Choosing among crystals that contain ruthenium by formation energy

The task is to find, among 11 crystals that contain ruthenium, a crystal whose formation energy is -0.3566 eV/atom. A deviation of 0.0300 eV/atom is allowed. The calculations use SevenNet-0 in SevenNet 0.13.0, one crystal after another. We already know the mean nearest-neighbour distance of every candidate from earlier calculations. The values are as follows.

<table>
<tr><th>candidate</th><th>structure</th><th>mean nearest-neighbour distance (Å)</th></tr>
<tr><td>Hf3Co2RuB3</td><td>Amm2</td><td>2.343</td></tr>
<tr><td>NbMnRu2</td><td>Heusler</td><td>2.691</td></tr>
<tr><td>TiTaCo2Rh2Ru2</td><td>Pmmm</td><td>2.665</td></tr>
<tr><td>Al5CoCuIrRu2</td><td>Pm</td><td>2.528</td></tr>
<tr><td>PdPt2RuGe4</td><td>Pm</td><td>2.519</td></tr>
<tr><td>CoNiPt4Ru2</td><td>R-3m</td><td>2.621</td></tr>
<tr><td>CoRuSiGe</td><td>P4mm</td><td>2.466</td></tr>
<tr><td>PdRuSiGe</td><td>Pmn2_1</td><td>2.442</td></tr>
<tr><td>SrHfRu6Si4</td><td>P6/mmm</td><td>2.538</td></tr>
<tr><td>IrRu</td><td>P4/mmm</td><td>2.709</td></tr>
<tr><td>HfTiRuN3</td><td>Imm2</td><td>2.084</td></tr>
</table>

To choose, we look at earlier results for crystals that contain ruthenium. There, a higher formation energy mostly goes with a larger mean nearest-neighbour distance.

We start with CoNiPt4Ru2. The result is 0.1037 eV/atom. Too high. We move to a smaller mean nearest-neighbour distance and choose Hf3Co2RuB3 (2.343 Å). This gives -0.7034 eV/atom. Fit a straight line to the last two results. The target then lies at a mean nearest-neighbour distance of roughly 2.462 Å. So we take CoRuSiGe, whose mean nearest-neighbour distance is 2.466 Å. It gives -0.3316 eV/atom. This crystal meets the target of -0.3566 eV/atom. We stop after three runs.